From a set of 12 films with (010) faces, a crystal with a minimum direct gap of 1.26 eV, allowing a deviation of 0.05 eV, is to be found. Each candidate is calculated individually in VASP 6.6.1 at the PBEsol level. For each candidate, the mean nearest-neighbour distance obtained in earlier calculations is shown below.

| candidate | crystal structure | film | mean nearest-neighbour distance (Å) |
|---|---|---|---|
| TiO2(010) | Pbca | 13.8 Å | 1.87 |
| AlIn2AsP2(010) | Cm | 6.2 Å | 2.43 |
| GaIn3As2P2(010) | Cm | 10.4 Å | 2.47 |
| Al2In2As3P(010) | Cm | 10.3 Å | 2.45 |
| Pb3Se2C3O7(010) | – | 8 Å, Se at the surface | 1.60 |
| HfGeO4(010) | Cmmm | 9.9 Å | 1.94 |
| AlGa3InAs5(010) | Imm2 | 4.1 Å | 2.42 |
| Ga4InAs2P3(010) | Cm | 7.9 Å | 2.37 |
| LaAsTe(010) | Pnma | 8.3 Å | 2.79 |
| Ag2Te(010) | P2_1/c | 4.4 Å | 2.71 |
| Al2InSb3(010) | Imm2 | 20.0 Å | 2.69 |
| Al3Ga2As2P3(010) | Cm | 7.8 Å | 2.36 |

Earlier results for films with (010) faces show that those with a larger mean nearest-neighbour distance mostly have a smaller minimum direct gap. This is used to guide the choice of candidates. The calculation of GaIn3As2P2(010) is carried out first and gives 0.98 eV. This result is below the target, so a crystal with a smaller mean nearest-neighbour distance is taken next: Al3Ga2As2P3(010), whose mean nearest-neighbour distance is 2.36 Å. It gives 1.36 eV. Drawing a straight line through the last two points, the target should sit near a mean nearest-neighbour distance of 2.39 Å. Ga4InAs2P3(010) is nearest among those left, with 2.37 Å, and comes out at 1.25 eV. This is within the tolerance around the target of 1.26 eV, so this crystal is the one sought. The search is ended after three runs.